Candidates among crystals of space group R3m for a required mean nearest-neighbour distance

To find which of 10 crystals of space group R3m has a mean nearest-neighbour distance of 1.6123 Å within 0.0200 Å, calculations with PET-OMat-S in UPET were carried out candidate by candidate.

Known values of mean atomic mass for the candidates are given in the table.

```json
[
  {"candidate": "Al4As2PN", "mean atomic mass (u)": 38},
  {"candidate": "Al3GaSb4", "mean atomic mass (u)": 80},
  {"candidate": "Zn5TeSe2S2", "mean atomic mass (u)": 68},
  {"candidate": "SiC4", "mean atomic mass (u)": 15},
  {"candidate": "Li3AgPCl", "mean atomic mass (u)": 33},
  {"candidate": "Al5SbAs4", "mean atomic mass (u)": 56},
  {"candidate": "Si3Ge2Sn5", "mean atomic mass (u)": 82},
  {"candidate": "AsTe3", "mean atomic mass (u)": 114},
  {"candidate": "Ga4In3Sb7", "mean atomic mass (u)": 105},
  {"candidate": "CdHgSeS", "mean atomic mass (u)": 106}
]
```

The selection was guided by earlier results for crystals of space group R3m, in which a higher mean atomic mass is mostly accompanied by a larger mean nearest-neighbour distance.

The search was begun with Zn5TeSe2S2, for which 2.4360 Å was obtained. Too high a result led to the choice of a crystal with a lower mean atomic mass, namely SiC4 (15 u), which yielded 1.6184 Å. The result matches the target of 1.6123 Å, and the search among the crystals was ended.